The target is an effective hole mass of 0.34 mₑ, within 0.05 mₑ, and the candidates are 12 crystals that contain barium. Calculations with PBE in GPAW 26.7.0 are run for one of them at a time.

The table below gives the minimum direct gap of the candidates, as found in earlier calculations.

| candidate | minimum direct gap (eV) |
|---|---|
| BaLiBi (P-62m) | 0.52 |
| BaS2 (I4/mmm) | 1.67 |
| BaMgTe4 (P2_1/c) | 1.15 |
| BaSrO2 (P4/mmm) | 2.33 |
| BaSrTi2O6 (Pmm2) | 2.30 |
| BaSn2PbO6 (I-42m) | 1.38 |
| BaCaMgTeO6 (F-43m) | 2.24 |
| BaPt2S3 (P4_12_12) | 1.21 |
| BaCa2Sn3O9 (P4/mmm) | 1.97 |
| Ba2NaLiP2 (P-62m) | 0.81 |
| Rb2BaSrBr6 (P2_1/c) | 4.40 |
| Ba3Ta2CdO9 (P-3m1) | 3.64 |

We are guided by earlier results for crystals that contain barium, in which those with a larger minimum direct gap mostly show a larger effective hole mass.

First we calculate BaLiBi and obtain 0.15 mₑ. The value falls short, so we go to Ba2NaLiP2, whose minimum direct gap of 0.81 eV is larger. We obtain 0.32 mₑ. So this is the crystal in question, and no further candidates need to be checked.